**K2Te (antifluorite): in-plane stress against biaxial strain in the (001) plane**

The biaxial strain in the (001) plane giving K2Te (antifluorite) an in-plane stress of -0.3 GPa (within 0.1 GPa) is sought. Each run uses SevenNet-l3i5+D3(BJ) in SevenNet 0.13.0. Runs are available only at -2, -1, +1 and +2 %.

Run 1, at +2 %: 0.5 GPa.
-1 % was chosen next because more stretching needs more tensile stress and the value so far is too high. It gives -0.2 GPa.
That meets the tolerance. No further runs needed.